Finding the pressure at which TiN (rock salt) reaches a target change in volume per atom

Which pressure gives TiN (rock salt) a change in volume per atom of -3.24 %, allowing 0.10 %? The answer comes from calculations with PBE, run in GPAW 26.7.0. Runs can only be done at 2.5, 5, 7.5 and 10 GPa. Nothing in between is available.

The search begins at 7.5 GPa, with a result of -2.53 %.

The first value lies above the target. Which way to move is not yet known, so a second run follows at 10 GPa, with -3.30 %.

This meets the tolerance, which ends the search after two runs.